Selecting among crystals of three elements a crystal with a prescribed effective hole mass

Using r2SCAN+D3(BJ) in VASP 6.6.1, the effective hole mass is calculated for one candidate after another, in order to find which of 11 crystals of three elements reaches 1.103 mₑ within 0.030 mₑ.

Earlier calculations give the following values of minimum direct gap for the candidates.

```
candidate	structure	minimum direct gap (eV)
In2SeS	P-3m1	1.1
CdSnO2	P4mm	1.2
SnSeS	P6_3mc	1.4
Ga4Se3S	Cm	1.6
Mo4Se7S	Cm	1.5
SnPBr	P3m1	1.4
Hg2ICl	I4mm	2.8
KNO3	R3m	3.5
B2PN	P-6m2	0.6
Ga3InS4	P3m1	1.8
BiClO	P4/nmm	3.4
```

Earlier results for crystals of three elements show that those with a larger minimum direct gap mostly have a larger effective hole mass. This guides the choice of candidates.

1. For Ga3InS4, the first candidate, the calculation gives 0.456 mₑ.
2. The result lies below the target. The next choice is therefore BiClO, whose minimum direct gap of 3.4 eV is larger. Its result is 1.047 mₑ.
3. Since the value is too low, a candidate with a larger minimum direct gap is chosen, namely KNO3 (3.5 eV). The calculation gives 3.356 mₑ.

Since the required minimum direct gap should lie between 3.4 eV and 3.5 eV, as the results and the guiding rule indicate, and since no untried candidate has a minimum direct gap in that interval, the search closes without a result. The closest value found was BiClO's, 1.047 mₑ.